Finding the pressure that gives Ir (hcp) a target density

At what pressure does Ir (hcp) reach a density of 23.4 g/cm³, to within 0.1 g/cm³? To find out, we run PBEsol calculations in ABINIT at several settings. The settings available for a run are 0, 5, 10, 15 and 20 GPa, and nothing in between.

Our first setting is 20 GPa, which gives 23.6 g/cm³. So far the value is too high, and pressure raises the density. That points to 15 GPa as the next setting, and it gives 23.4 g/cm³. That is close enough to 23.4 g/cm³, and the search ends after two runs.